### Screening crystals of space group R3 that contain germanium for a target elastic constant C11

The question is which of 14 crystals of space group R3 that contain germanium has an elastic constant C11 of 319 GPa, within 5 GPa. We calculate the elastic constant C11 with PET-OMat-S in UPET, one candidate at a time. The table below lists the formation energy of each candidate, taken from earlier calculations.

| candidate | formation energy (eV/atom) |
|---|---|
| Ni4Si3Ge | −0.3231 |
| Fe8Si6GeSn | −0.2870 |
| Co3MoSi3Ge | −0.3448 |
| Ge3Sn3N8 | 0.1760 |
| Ru3WGe4 | −0.1241 |
| Ta3Co3RuGe | −0.0786 |
| Co3NiSi3Ge | −0.4590 |
| Ir4Si3Ge | −0.4645 |
| Ru4Ge3C | 0.0467 |
| Ni3PtGe4 | −0.1717 |
| Co3Ni3RuGe | 0.1268 |
| Co3IrSi3Ge | −0.4828 |
| Mn3CrGe4 | −0.1203 |
| Ru4Ge3Sn | −0.1590 |

A useful guide comes from earlier results for crystals of space group R3 that contain germanium: where the formation energy is higher, the elastic constant C11 is mostly lower.

1. We started with Ir4Si3Ge, which gives 334 GPa.
2. That is too high, so the next candidate should have a higher formation energy. We chose Co3NiSi3Ge, whose formation energy is −0.4590 eV/atom, and it gives 320 GPa.

That matches the target of 319 GPa within the tolerance, and the search ends after two runs.